**Biaxial strain in the (100) plane as a control on the static permittivity of BiSBr (Pnma)**

The task is to find the biaxial strain in the (100) plane at which the static permittivity of BiSBr (Pnma) reaches 28.1, within 0.3, using PBE+D3(BJ) calculations in VASP. Only the settings -4.5, -3, -1.5 and 0 % were available for the runs.

At 0 %, the first run yields 34.4. Starting at the edge of the range produced a result that was too high. The search therefore continues on the one remaining side with −1.5 %, for which the calculation gives 31.6. From a linear estimate through the last two runs, the target lies near −3.4 %, so the next run is at −3 %, the closest setting available. It gives 29.3. Since the value moved toward the target without reaching it, the setting is pushed on to −4.5 %. The result is 27.9. Here the target of 28.1 is met within the tolerance, after four runs in total.